The aim is to find the biaxial strain in the (0001) plane at which Li2ZrWO6 (R3) has a density of 5.765 g/cm³, within 0.008 g/cm³. Each run is a MACE-MPA-0 calculation in MACE 0.3.16. Runs are possible at -1.5, -1, -0.5 and 0 % only.

At -1 %, the result is 5.741 g/cm³. Value too low. The correction follows from the fact that stretching a crystal usually lowers its density, so -1.5 % is run next and gives 5.779 g/cm³. -1.5 % and -1 % are adjacent and their results straddle 5.765 g/cm³. Neither is close enough. -1.5 % gives the smaller deviation, with 5.779 g/cm³. On a straight line, 5.765 g/cm³ would be reached at about -1.32 %.